A target Young's modulus in crystals of space group Imm2 that contain phosphorus

So we have 14 crystals of space group Imm2 that contain phosphorus to pick from. Target Young's modulus: 85.29 GPa, tolerance 1.00 GPa. Calculations are PET-OMAD-S+D3(BJ) in UPET, one crystal at a time. First, the formation energy of each candidate. These come from earlier calculations.

```
candidate    formation energy (eV/atom)
Al3AsP2                          -0.459
AlGaInP3                         -0.332
Ga5As2P3                         -0.330
In3AsP2                          -0.143
Al4B4SbAsP6                      -0.098
In3SbAsP                         -0.065
Al3SbAsP                         -0.265
Ga3SbAsP                         -0.202
In5As2P3                         -0.140
Al5As2P3                         -0.447
Al3In2As4P                       -0.272
Al3In2P5                         -0.359
Al6GaAs6P                        -0.363
Ga2In3AsP4                       -0.208
```

Here is a useful trend. Among crystals of space group Imm2 that contain phosphorus, when the formation energy is higher, the Young's modulus is mostly lower. Earlier results show this. We follow it.

1. Start with AlGaInP3. It comes out at 94.84 GPa.
2. Too high. So next we want a higher formation energy. That's Al3SbAsP, at -0.265 eV/atom. It gives 85.31 GPa.

That matches 85.29 GPa. This is the one. It took two runs.